The question is at which biaxial strain in the (001) plane the maximum zone-centre phonon frequency without LO shift of Ga2AsP (P-4m2) comes to 325.12 cm⁻¹, within 0.90 cm⁻¹. The runs use SevenNet-0 in SevenNet. The available settings are -3, -2, -1 and 0 %. No other setting can be run.

First run at 0 %. Result: 314.51 cm⁻¹. The value from the first run is too low. That run used an extreme setting, so only one direction is left. We take -1 % next. The result is 320.04 cm⁻¹. A straight line through the last two runs reaches the target at about -1.9 %. The nearest available setting is -2 %. It gives 325.70 cm⁻¹. This lies within the tolerance. The search is complete after three runs.